Identifying a crystal with a specified formation energy among crystals that contain titanium

The formation energy of 11 crystals that contain titanium is calculated one candidate after another with PBEsol in Quantum ESPRESSO, until one is within 0.1000 eV/atom of −1.5650 eV/atom. For each candidate, the mean nearest-neighbour distance is already known from earlier calculations and is shown in the table.

```
candidate   structure  mean nearest-neighbour distance (Å)
PbTiO3            R3m                                1.991
Ti2AlSn      P6_3/mmc                                2.853
HfTi2CrN4        Pmmm                                2.084
HfTiNb2C4        C2/m                                2.201
Hf2TiSiO8        Imm2                                1.878
Ti4AlN3      P6_3/mmc                                2.164
Hf3TiO8          Immm                                2.010
Ti2SiN       P6_3/mmc                                2.211
TiSi5N8           I-4                                1.752
Ti4Ag3Ir       P4/mmm                                2.714
TiCo2IrSi4         Pm                                2.394
```

Among crystals that contain titanium, a larger mean nearest-neighbour distance has mostly gone together with a higher formation energy in earlier results, and the choice was made accordingly. The first calculation is for HfTiNb2C4 and gives −0.8159 eV/atom. Since the value is too high, the next candidate should have a smaller mean nearest-neighbour distance. PbTiO3 (1.991 Å) is chosen and gives −2.4014 eV/atom. A straight line through the last two results puts the target at a mean nearest-neighbour distance of about 2.102 Å. Of the candidates left, HfTi2CrN4 comes nearest, with 2.084 Å, and it gives −1.5860 eV/atom. This is the crystal being searched for, and the search ends after three runs.